Screening crystals that contain zinc for a target band gap

For 9 crystals that contain zinc I look for a band gap of 1.18 eV, allowing 0.10 eV. The band gap is calculated in the unnamed code with r2SCAN, one candidate after another. Before these calculations I relaxed the crystal structures with a different method, PBE.

For every candidate I already have the mean atomic mass, as the following table shows.

```
candidate       structure  mean atomic mass (u)
Mg3ZnCd8Pd2Pt2       Fmm2                102.54
ZnSiO3                R-3                 28.29
ZnCd3Se2S2             Cm                 78.08
MgZnSnO4           Pmc2_1                 38.91
Zn2CdHgSe4           Pmm2                 94.96
ZnFeNiO4             Imma                 34.84
Mg2ZnO3              Immm                 27.00
ZnTlCuSb2            Pmmm                115.37
ZnCdSe2             P-4m2                 83.93
```

Among crystals that contain zinc, a higher mean atomic mass has mostly gone with a smaller band gap in earlier results. I let this guide which candidate to try.

A first calculation, for ZnSiO3, gives a band gap of 4.31 eV.

To bring the value down I take Zn2CdHgSe4, whose mean atomic mass of 94.96 u is higher. It yields 0.70 eV.

From the last two results, a straight line points to a mean atomic mass of about 86.10 u. I take ZnCdSe2, whose mean atomic mass of 83.93 u is the closest remaining, and get 1.21 eV.

This crystal fits 1.18 eV, and it ends the search after three runs.